## Locating a target maximum zone-centre phonon frequency without LO shift among crystals of space group P3m1 that contain tin

The search concerns 12 crystals of space group P3m1 that contain tin, of which one with a maximum zone-centre phonon frequency without LO shift of 396.85 cm⁻¹ (within 20.00 cm⁻¹) is wanted. Each maximum zone-centre phonon frequency without LO shift is calculated separately with SevenNet-0 in SevenNet. The table below lists the mean nearest-neighbour distance of the candidates as known from earlier calculations.

```
candidate    mean nearest-neighbour distance (Å)
Co3NiSiSn                                   2.37
Si3GeSn2                                    2.49
SnPb2SeS2                                   2.99
ZrHfSnO6                                    2.21
ZrHfSnS6                                    2.67
Si7Ge4SnC4                                  2.12
BaSnCO                                      2.25
CuAg2Sn                                     2.78
NiCuSn                                      2.54
Ge2Sn4Te5Se                                 2.97
HfSiSn2O8                                   1.80
ZrHfSnSe6                                   2.79
```

The choice is guided by earlier results for crystals of space group P3m1 that contain tin, in which those with a larger mean nearest-neighbour distance mostly have a lower maximum zone-centre phonon frequency without LO shift.

BaSnCO is calculated first and yields 526.78 cm⁻¹. The value lies above the target. The next candidate, Si3GeSn2, has a larger mean nearest-neighbour distance (2.49 Å) and yields 399.14 cm⁻¹. The crystal sought is thus found after two runs.